# Share of Te replaced by Br required for a given lattice parameter c in NaLiSc2Te4 (P4/mmm)

The search determines the share of Te replaced by Br at which the lattice parameter c of NaLiSc2Te4 (P4/mmm) reaches 5.788 Å to within 0.004 Å, using PET-OMat-S calculations in UPET. Results are available solely for 0, 6.25, 12.5 and 25 %.

Run one, at 6.25 %, gives 5.813 Å.
To learn which way lowers the value, which is too high, a second run at 25 % follows, with 5.761 Å.
A straight line through the last two runs reaches the target at about 15.3 %, and the nearest available setting, 12.5 %, gives 5.787 Å.
The target is reached at 12.5 %, with 5.787 Å, after three runs.

The table below gives every run in sequence.

```
share replaced (%)  c (Å)
6.25                5.813
25                  5.761
12.5                5.787
```